# Setting the volume per atom of CdHgPCl (Pmm2) through control of biaxial strain in the (010) plane

For CdHgPCl (Pmm2), the biaxial strain in the (010) plane is sought at which the volume per atom comes to 29.9 Å³, with a tolerance of 0.1 Å³. Each run uses MACE-MPA-0 as implemented in MACE 0.3.16. The available runs are restricted to the settings -2.4, -1.2, 0, +1.2 and +2.4 %.

At 0 %, the first run yields 29.4 Å³.

It is known that stretching a crystal usually gives it more volume. With the present value too low, the appropriate next setting is +1.2 %, and it gives 30.0 Å³.

This meets the target: at +1.2 %, the result is 30.0 Å³.

Interpolation between the runs places exactly 29.9 Å³ at about +1.00 %.